We want the strain along [110] under uniaxial stress at which the volume per atom of Al2CoRu (P4/mmm) comes to 12.489 Å³, give or take 0.008 Å³, and we are finding it with PBEsol in GPAW 26.7.0. Only -1, 0, +1 and +2 % are open to us as settings for the runs.

The first run, at 0 %, gives 12.392 Å³. So far the result is too low. Since stretching a crystal usually gives it more volume, we moved to +2 % next, and that gave 12.494 Å³. That is within the tolerance, so the search ends here after two runs.